The lattice parameter a of Fe3Co3Ni2 (Pmmm) as a function of pressure: locating a target value

Our question concerns Fe3Co3Ni2 (Pmmm): which pressure yields a lattice parameter a of 3.556 Å within 0.001 Å? We proceed by running MEAM calculations in LAMMPS. Since calculations could be done at 0, 2, 4 and 6 GPa only, the question must be answered among these values.

The first run, at 0 GPa, gives 3.575 Å. The value so far is too high. Since pressure usually shortens the lattice parameters, the next setting to try is 2 GPa, which gives 3.565 Å.

The linear estimate from the last two runs is about 3.8 GPa. The nearest setting we can use is 4 GPa, giving 3.556 Å. The result is therefore acceptable and no further runs are needed.